Which of 12 crystals of two elements has a density of 15.33 g/cm³, within 0.40 g/cm³? The density is calculated with PBE in Quantum ESPRESSO for one candidate at a time.

Each candidate's mean atomic mass is known beforehand and appears in the table below.

| candidate | structure | mean atomic mass (u) |
|---|---|---|
| ZrZn3 | Fm-3m | 72 |
| Mg2Cd | antifluorite | 54 |
| BaBr2 | fluorite | 99 |
| BeTe | wurtzite | 68 |
| HgSe | zinc blende | 140 |
| ZnSe | zinc blende | 72 |
| SiO2 | Pna2_1 | 20 |
| SiSn | P2/c | 73 |
| AlW3 | Fm-3m | 145 |
| GeSe | R3m | 76 |
| Ta2Ga | P6_3/mmc | 144 |
| Ca3In | Fm-3m | 59 |

Since earlier results for crystals of two elements show a higher mean atomic mass mostly going with a higher density, the candidates are chosen accordingly. For ZrZn3, the first candidate, the result is 7.30 g/cm³. Too low a result calls for a higher mean atomic mass, and AlW3, with 145 u, gives 15.23 g/cm³. After two runs, AlW3 gives 15.23 g/cm³ and meets the target.